To determine at which biaxial strain in the (001) plane the mean nearest-neighbour distance of Sc6GaN7 (Immm) comes to 2.2055 Å (within 0.0010 Å), we performed a series of PBEsol calculations with VASP 6.6.1. Runs can be carried out only at -1, -0.5, 0, +0.5 and +1 %, with no intermediate settings.

A first calculation at +0.5 % gives a value of 2.2108 Å. It is known that stretching a crystal usually moves its atoms apart. As the value reached so far is too high, the search moves to the side this points to, where −0.5 % gives 2.2027 Å. A straight line through the last two runs reaches the target at about −0.15 %. The nearest available setting is 0 %, which gives 2.2075 Å. No available setting reproduces 2.2055 Å within the tolerance. The results for the neighbouring settings −0.5 % and 0 % enclose the target, and the one for 0 %, 2.2075 Å, comes closest. Interpolating linearly between them places the target at about −0.21 %.